Worked solution: a target minimum direct gap among crystals that contain rubidium

Question: which of these 10 crystals that contain rubidium reaches a minimum direct gap of 0.5 eV, within 0.1 eV? I answer it by calculating candidates one by one with PBE in SIESTA 5.4.2. Known in advance is the mean atomic mass of each candidate, as follows.

```
candidate,structure,mean atomic mass (u)
RbLaSeO,Pmm2,79.84
Rb2BrClO6,Cm,38.23
Rb2As3,Fmmm,79.14
RbNbO3,P4mm,45.27
RbSrInP2,P-4m2,69.97
RbYF4,R-3m,41.73
RbScO2,P6_3/mmc,40.61
RbTlF4,P4/mbm,60.97
RbTiCuN2,P-4m2,44.98
RbLi2H3,P-3m1,17.06
```

In earlier results for crystals that contain rubidium, the minimum direct gap is mostly smaller when the mean atomic mass is higher. This tells me which candidate to try.

I start with RbTiCuN2, whose minimum direct gap comes out as 1.2 eV. To bring the value down I need a higher mean atomic mass, so I calculate RbNbO3 (45.27 u) and find 2.5 eV. Contrary to the rule of thumb, RbNbO3 brings me further from the target. I note that the mean atomic mass is not all that counts and carry on. To bring the value down I need a higher mean atomic mass, so I calculate RbSrInP2 (69.97 u) and find 0.6 eV. With 0.6 eV, RbSrInP2 is close enough to 0.5 eV. The search took three runs.